I want to find the strain along [111] under uniaxial stress at which the mean nearest-neighbour distance of BaZrO3 (cubic perovskite) reaches 2.3050 Å, within 0.0007 Å, using RPBE calculations in VASP 6.6.1. Runs are possible at -2, -1, 0 and +1 % and at no other setting.

Run 1 at 0 %: 2.3113 Å.

The current value is too high, and stretching a crystal usually moves its atoms apart. That points me to −2 %, which came out at 2.2989 Å.

By a straight line through the last two results, the target lies at about −1.0 %. I ran the nearest setting, −1 %, and got 2.3050 Å.

That matches 2.3050 Å within tolerance. Done.